The aim is to find the biaxial strain in the (001) plane that brings the volume per atom of CdS (zinc blende) to 26.123 Å³, within a tolerance of 0.010 Å³. The calculations are carried out with PBE in CP2K. Calculations could be carried out only at the following settings: -1.5, -1, -0.5 and 0 %.

The series began at 0 %, with a result of 26.288 Å³.

It is known that stretching a crystal usually gives it more volume. As the present value is too high, the search moved to -1 %, which gave 26.126 Å³. The result agrees with the target of 26.123 Å³ within the tolerance, so no further runs are needed. The search took two runs.